I want the band gap of SiGe (Pmma) to come to 1.194 eV, within 0.060 eV, and I search for the thickness of a hydrogen-capped film with (001) faces that achieves this with PBE calculations in GPAW. For this exercise, runs are possible at 5.6, 11.2, 16.8 and 22.4 Å only.

Starting at 5.6 Å, I obtain 1.875 eV.

Because the first setting was already the last one available in its direction, a value that is too high leaves me with one side to search. I pick 16.8 Å and obtain 0.841 eV.

The target lies between the results at 5.6 Å and 16.8 Å, so I try 11.2 Å, which lies between them. It gives 1.161 eV.

This is within the tolerance of the target, so I stop here after three runs.